Finding the pressure that gives Hf2Ag (I4/mmm) a chosen minimum optical phonon frequency

The minimum optical phonon frequency of Hf2Ag (I4/mmm) is to be brought to 110.71 cm⁻¹, within 0.70 cm⁻¹, by varying the pressure. Each run is a MACE-MPA-0 calculation in MACE 0.3.16. The accessible settings are limited to 0, 1.5, 3 and 6 GPa.

Starting at 0 GPa, the result is 104.51 cm⁻¹. An extreme setting was tried first, and its value is too low. The search therefore moves to the remaining side, starting with 3 GPa, which yields 112.20 cm⁻¹. The target lies between the results at 0 GPa and 3 GPa, so the next run is at 1.5 GPa. It gives 108.46 cm⁻¹. Result: no setting qualifies. The neighbours 1.5 GPa and 3 GPa bracket 110.71 cm⁻¹ without reaching the tolerance. 3 GPa is nearer, with 112.20 cm⁻¹. On a straight line between them, 110.71 cm⁻¹ is reached at about 2.4 GPa.

The runs above, listed in the order in which they were carried out:

| pressure (GPa) | min. optical phonon at Γ (cm⁻¹) |
|---|---|
| 0 | 104.51 |
| 3 | 112.20 |
| 1.5 | 108.46 |